The aim was to find which of 9 crystals that contain hafnium has a Debye temperature of 351.23 K to within 10.00 K. Candidates were calculated one after another with MACE 0.3.16 at the MACE-MPA-0 level. The following table lists the candidates together with their volume per atom, taken from earlier calculations.

| candidate | structure | volume per atom (Å³) |
|---|---|---|
| HfSiSn2O8 | C2/m | 11.326 |
| HfZn4SnO8 | F-43m | 12.035 |
| HfTaAlC | P-6m2 | 15.438 |
| Mg2ZrHfO6 | R3 | 11.940 |
| HfMoS3 | P2_1/m | 18.123 |
| HfTaNb2C4 | P4/mmm | 11.617 |
| ZrHf2CrN4 | Pmm2 | 11.151 |
| HfTi2N3 | P-3m1 | 10.324 |
| HfWO5 | Pmn2_1 | 14.733 |

Among crystals that contain hafnium, a larger volume per atom has been found in earlier results to go mostly with a lower Debye temperature, and the selection was guided accordingly.

1. The calculation for HfTaAlC, chosen as the first candidate, yielded 399.44 K.
2. As the value was too high, HfMoS3 was taken next because of its larger volume per atom of 18.123 Å³. A value of 346.89 K was obtained.

Agreement within the tolerance was thereby obtained, and the search among the crystals was ended after two runs.